Finding the biaxial strain in the (11-20) plane at which ZnTe (P6_422) reaches a target volume per atom

We search for the biaxial strain in the (11-20) plane at which the volume per atom of ZnTe (P6_422) equals 24.38 Å³ within 0.06 Å³, using WC in SIESTA 5.4.2. Runs can only be done at -2.4, -1.2, 0, +1.2 and +2.4 %. Nothing in between is available.

The search begins at +2.4 %, with a result of 25.56 Å³.
We know that stretching a crystal usually gives it more volume. With the value so far too high, the next setting to try is +1.2 %. It gives 25.19 Å³.
A straight line through the last two runs reaches the target at about −1.4 %. The nearest available setting is −1.2 %, which gives 24.57 Å³.
The linear estimate from the last two runs puts the target near −1.9 %. We run at −2.4 %, the closest setting, and obtain 24.27 Å³.
The search ends without a setting inside the tolerance. 24.38 Å³ falls between the results for −2.4 % and −1.2 %. Closest: −2.4 %, with 24.27 Å³. Interpolating linearly between the two gives roughly −2.0 %.